To find the biaxial strain in the (0001) plane that gives LiTa2AgO6 (R3) a density of 8.477 g/cm³ (within 0.008 g/cm³), we ran a series of PBEsol calculations in VASP. Only the settings -1.5, -1, -0.5 and 0 % can be used here, so any value in between has to be judged from these runs.

Starting at 0 %, we obtain 8.326 g/cm³. At this point the result is too low. It is known that stretching a crystal usually lowers its density. Following that, the next run uses −1 %, and the value there is 8.426 g/cm³. Fitting a straight line to the last two runs gives about −1.51 %. The nearest available setting, −1.5 %, yields 8.476 g/cm³. That meets the target within the tolerance, which ends the search after three runs.

The table below lists all runs described above, in the order in which they were made.

```
strain (%)  density (g/cm³)
0                     8.326
−1                    8.426
−1.5                  8.476
```